Our goal is a transverse speed of sound of 2.23 km/s, within 0.10 km/s, and the candidates are 11 crystals of the CsCl type. Each is calculated separately with optB88-vdW using SIESTA.

The table below lists, for each candidate, the volume per atom obtained in earlier calculations.

```
candidate  volume per atom (Å³)
AlRu                     13.787
NiSn                     16.343
LaIn                     31.018
LaMg                     30.686
LiMg                     20.188
AlCo                     11.734
AlNi                     12.252
MgAg                     18.331
LaAg                     27.341
LaCd                     29.663
FeCo                     11.511
```

In earlier results for crystals of the CsCl type, a larger volume per atom has mostly been accompanied by a lower transverse speed of sound. We use this trend to decide which of the candidates to examine.

Our first calculation is for LiMg, and it returns a transverse speed of sound of 3.92 km/s.

Because the last value is too high, the next candidate should have a larger volume per atom. LaMg, at 30.686 Å³, is chosen and yields 2.20 km/s.

Because this result meets the target of 2.23 km/s within the tolerance, this crystal is the one the search was after.